This entry searches 11 crystals that contain phosphorus for a band gap of 0.541 eV within 0.050 eV, calculating one candidate at a time by LDA in FLEUR MaX-R8.1. Before these calculations I relaxed the crystal structures with a different method, PBEsol.

Known beforehand is the mean atomic mass of each candidate. It is listed here.

| candidate | mean atomic mass (u) |
|---|---|
| Bi4PBrO4 (C2/m) | 101 |
| AlIn2P3 (I-4m2) | 58 |
| SrCaPBr (P4/mmm) | 60 |
| Co2GeP (P-6m2) | 55 |
| Al2InP3 (P3m1) | 44 |
| AlIn2P2N (P3m1) | 55 |
| AlInP2 (R3m) | 51 |
| SnPbPBr (P2/m) | 109 |
| AlGaInP3 (P3m1) | 51 |
| BaLiP (P-6m2) | 58 |
| NbAsP (Cm) | 66 |

In earlier results for crystals that contain phosphorus, crystals with a higher mean atomic mass mostly had a smaller band gap. I rely on this when picking the next candidate.

1. I start with SrCaPBr and obtain 0.000 eV.
2. That is too low, so I turn to a crystal with a lower mean atomic mass: Al2InP3, whose mean atomic mass is 44 u. It gives 1.166 eV.
3. To bring the value down I take BaLiP, whose mean atomic mass of 58 u is higher. It yields 0.571 eV.

The search is complete after three runs, since this is the crystal sought.